PBEsol calculations in VASP are used to find, among 11 films that contain cobalt, one with a density of states near the Fermi level of 1.16 states/eV per atom. A result within 0.02 states/eV per atom counts as a match. Candidates are calculated one by one.

The mean nearest-neighbour distances of the candidates come from earlier calculations. They are as follows.

```
candidate           crystal structure                     film  mean nearest-neighbour distance (Å)
Co2IrRuSi4(001)                     –   9 Å, Ir at the surface                                 2.33
Co2NiMo2Si4(11-20)               P3m1                    5.6 Å                                 2.29
CoCuSi2(010)                   Pmc2_1                    5.6 Å                                 2.30
Co2Ni3(0001)                        –  10 Å, Co at the surface                                 2.42
Co2Ni3As10(001)                     –   9 Å, Co at the surface                                 2.26
AlFe2Co(110)                   P4/mmm                    5.8 Å                                 2.39
ZrCo2Si2(100)                  I4/mmm                    3.7 Å                                 2.30
Fe2CoO3(001)                        –  13 Å, Fe at the surface                                 2.07
AlCoRu(001)                      Cmcm                    8.5 Å                                 2.41
Fe4Co(110)                       I4/m                   13.3 Å                                 2.41
CoNiSi2(100)                   Pmn2_1                    7.8 Å                                 2.22
```

Within films that contain cobalt, the density of states near the Fermi level is mostly higher where the mean nearest-neighbour distance is larger. Earlier results show this trend. It guides which candidate comes next.

The first candidate is Co2Ni3(0001). Its density of states near the Fermi level comes out at 1.39 states/eV per atom.

The result is above the target. The next candidate should have a smaller mean nearest-neighbour distance. Co2IrRuSi4(001), at 2.33 Å, gives 0.58 states/eV per atom.

A straight line through the last two results puts the target at a mean nearest-neighbour distance of about 2.39 Å. Of the candidates left, AlFe2Co(110) comes nearest, with 2.39 Å. It gives 1.10 states/eV per atom.

Below the target. The search turns to AlCoRu(001), whose mean nearest-neighbour distance is 2.41 Å, a larger value. Its result is 1.15 states/eV per atom.

That is close enough to 1.16 states/eV per atom. This crystal is the one looked for.